## The biaxial strain in the (100) plane at which Pt2Si (I4/mmm) reaches a target density

The aim is to find the biaxial strain in the (100) plane that gives Pt2Si (I4/mmm) a density of 14.469 g/cm³, to within 0.020 g/cm³. We run calculations with PET-OMat-S in UPET to find it. Only the following settings are possible for the runs: 0, +1.2, +2.4 and +3.6 %.

We start at +3.6 %. The result is 14.345 g/cm³. The value so far is too low. We know that stretching a crystal usually lowers its density. So the next run used +1.2 %. It gave 14.585 g/cm³.

A straight line through the last two runs reaches the target at about +2.4 %. The nearest setting we can use is +2.4 %. It gives 14.461 g/cm³. This result is within the tolerance. The search took three runs in total.